Finding a match for a specified density among crystals that contain ruthenium

We searched among 11 crystals that contain ruthenium for one with a density of 10.695 g/cm³, within 0.200 g/cm³, calculating the density with SevenNet-l3i5 in SevenNet for one candidate at a time. The known values of the mean atomic mass for the candidates are collected in the following table.

```
candidate             mean atomic mass (u)
Fe7Ru (Im-3m)                           61
RuTeS (Cm)                              87
Ba2NbRuO6 (Fm-3m)                       56
Ta3Ru2 (P4/mmm)                        149
CaRu2PbO6 (I-42m)                       55
Ce2FeRuSi2 (P-4m2)                      82
Al8CoNiRh2Ru4 (Cmmm)                    59
SrRu2PbO6 (Imm2)                        59
MnAl4NiRu2 (Cmmm)                       53
Al2RhRu (P4/mmm)                        64
CoPdRu2Si8 (R3m)                        49
```

For crystals that contain ruthenium, a higher mean atomic mass has mostly been found alongside a higher density in earlier results, which informed the order in which candidates were examined. For the first candidate, Ba2NbRuO6, we obtain a density of 6.746 g/cm³. The value falls short of the target, and we therefore selected RuTeS, whose mean atomic mass of 87 u is higher. Its calculation gives 6.967 g/cm³. This is below the target, so we turned to a crystal with a higher mean atomic mass, namely Ta3Ru2 (149 u), which gives 15.002 g/cm³. With the aim of reaching 10.695 g/cm³, the search was guided by a rule that, together with the values computed so far, narrows the mean atomic mass of the wanted crystal to between 87 u and 149 u. Since no candidate left untried has a mean atomic mass in this window, the search stops at this point. In three runs, the nearest value was 6.967 g/cm³, found for RuTeS.